Target: a minimum direct gap of 2.964 eV ± 0.009 eV for ZnO (wurtzite). The setting varied is pressure, and each run is a B3LYP calculation in VASP. Before these calculations, all geometries had been optimised using PBEsol. The available settings are limited to 0, 4, 8 and 12 GPa.

The first run, at 8 GPa, gives 3.015 eV.

Too high so far. To establish the direction, a second point is taken at 0 GPa, which yields 2.894 eV.

Drawing a straight line through the last two results puts the target near 4.6 GPa. At 4 GPa, the nearest setting available, the value is 2.958 eV.

The value is accepted, being within the tolerance, and the search ends.